Search for the pressure that gives Li2CuCl3 (P-3m1) the wanted lattice parameter a

For Li2CuCl3 (P-3m1), the pressure was sought at which the calculated lattice parameter a equals 3.4227 Å within 0.0080 Å. All runs used PET-OMAD-S+D3(BJ) in UPET. Only the settings 0, 3, 6 and 9 GPa were accessible in the calculations.

At 3 GPa, the initial value is 3.4615 Å. It is known that pressure usually shortens the lattice parameters. With the current value too high, 6 GPa is chosen next and yields 3.4184 Å.

The result meets the target of 3.4227 Å within the tolerance, which ends the search. Between the runs, interpolation gives about 5.70 GPa as the setting for exactly 3.4227 Å.